Calculations with r2SCAN in VASP serve to find the pressure at which the minimum direct gap of Rb2AgPO4 (P2_1/m) equals 2.986 eV within 0.020 eV. The crystal structures had been relaxed beforehand with PBEsol. Runs could be performed at 0, 3, 6 and 9 GPa and at no other settings.

The first run, at 0 GPa, gives 2.800 eV. The value from the first run, made at an extreme setting, lies below the target. With the search thus confined to one side, 6 GPa follows and gives 3.126 eV.

A linear estimate from the last two runs puts the target near 3.4 GPa. The closest setting available is 3 GPa, which gives 2.977 eV. This falls within the tolerance, which concludes the search.

Each run described above appears in the table below, in the order carried out.

```
pressure (GPa)  minimum direct gap (eV)
0                                 2.800
6                                 3.126
3                                 2.977
```